I am searching 9 crystals that contain phosphorus for a minimum direct gap of 1.141 eV, within 0.030 eV, calculating one candidate at a time with HSE06@PBE in GPAW. All geometries come from an earlier relaxation with LDA.

The mean atomic mass is already known for every candidate and is listed below.

```
candidate     structure  mean atomic mass (u)
Ga2BP3               Cc                  40.5
AlInAsP             R3m                  61.9
YAlAsP              R3m                  55.4
AlGa6InAs6P2         Cm                  67.0
Os2P2NF              Pc                  79.2
NaSnP            P6_3mc                  57.6
Al2GaAsP2          P3m1                  43.4
Zn4Si3GeP8          P-4                  41.6
Ga4AsP3           P-4m2                  55.8
```

Previous results for crystals that contain phosphorus link a higher mean atomic mass with a smaller minimum direct gap in most cases, and I choose the next candidate with that in mind.

The first candidate is NaSnP, and its minimum direct gap comes out as 2.062 eV. Too high. I moved to Os2P2NF, whose mean atomic mass is higher (79.2 u), and got 1.153 eV. Close enough to 1.141 eV. This is the one.